Finding a target elastic constant C13 among crystals that contain gallium

Among 9 crystals that contain gallium, we look for one whose elastic constant C13 equals 91 GPa within 3 GPa. SevenNet calculates the elastic constant C13 at the SevenNet-l3i5+D3(BJ) level for one candidate at a time.

For each candidate, the formation energy is known from earlier calculations and appears in the following table.

| candidate | structure | formation energy (eV/atom) |
|---|---|---|
| Al4GaAsP4 | I-4 | -0.53 |
| Zn3AlGaO6 | R3m | -1.90 |
| LiGaSe2 | I-42d | -0.91 |
| Ga3SbO6 | R3 | -1.65 |
| LuAlGa2S6 | R3 | -1.12 |
| Ga3In4As7 | R3m | -0.21 |
| ScAl2GaO6 | P-3m1 | -2.90 |
| Sr3TaGa3Si2O14 | P321 | -2.74 |
| GaInS3 | R3c | -0.63 |

The choice draws on earlier results for crystals that contain gallium: where the formation energy is higher, the elastic constant C13 is mostly lower.

1. The first calculation, for Zn3AlGaO6, returns an elastic constant C13 of 109 GPa.
2. To bring the value down, we pick a crystal with a higher formation energy, LuAlGa2S6 at -1.12 eV/atom. It gives 56 GPa.
3. A straight line through the last two results puts the target at a formation energy of about -1.64 eV/atom. The closest remaining candidate is Ga3SbO6, at -1.65 eV/atom, and it gives 92 GPa.

That result matches the target within the tolerance, and this crystal is the one the search looks for.